Targeting a specified volume per atom in ScAl2In3N6 (P3m1) through control of strain along [0001] under uniaxial stress

At what strain along [0001] under uniaxial stress does ScAl2In3N6 (P3m1) attain a volume per atom of 13.65 Å³, to within 0.01 Å³? Calculations with PET-OMAD-S in UPET are used to answer this. Calculations are available only at the following settings: 0, +1.5, +3 and +4.5 %.

At 0 %, the initial calculation yields 13.57 Å³.

So far the value is too low. It is known that stretching a crystal usually gives it more volume. The search therefore moves to +1.5 %, and the result is 13.66 Å³.

The result lies within the tolerance, so the search is concluded.

Interpolating between the calculated points, the setting for exactly 13.65 Å³ is estimated at about +1.33 %.